Searching crystals of three elements for a target band gap

Task: find which of 13 crystals of three elements has a band gap of 9.1 eV within 0.3 eV, calculating the band gap with GLLB-SC in GPAW 26.7.0 for one candidate at a time. Structures: relaxed with PBEsol before these calculations.

The table gives the known mean atomic mass for every candidate.

```
candidate     structure  mean atomic mass (u)
TaNO             P2_1/c                 70.32
Sn2P2O7          P2_1/c                 37.40
Ga4As3P           I-42m                 66.83
Mg2PCl            P-6m2                 28.76
ScAuSi     half-Heusler                 90.00
ZnHgS2              R3m                 82.52
ZrHf3O8           P-42m                 62.89
Mg3CdF8            Cmcm                 28.11
Pb4Te3S              Pm                155.46
CsAgO            I4/mmm                 85.59
ZrGe2N4             R3m                 41.79
BaPb2S3           P-3m1                107.98
GeSn2N4           I-42d                 52.30
```

The choice is guided by earlier results for crystals of three elements: a higher mean atomic mass mostly means a smaller band gap. For ZrHf3O8, tried first, the band gap comes out at 7.6 eV. Below the target, so a lower mean atomic mass is needed: ZrGe2N4, at 41.79 u, gives 2.0 eV. The rule of thumb fails for ZrGe2N4: its result is further from the target. Mean atomic mass does not settle it, so the search continues. We are below the target, so we go to Mg3CdF8, whose mean atomic mass of 28.11 u is lower. This gives 9.3 eV. The result meets 9.1 eV within the tolerance, and this crystal is the one looked for.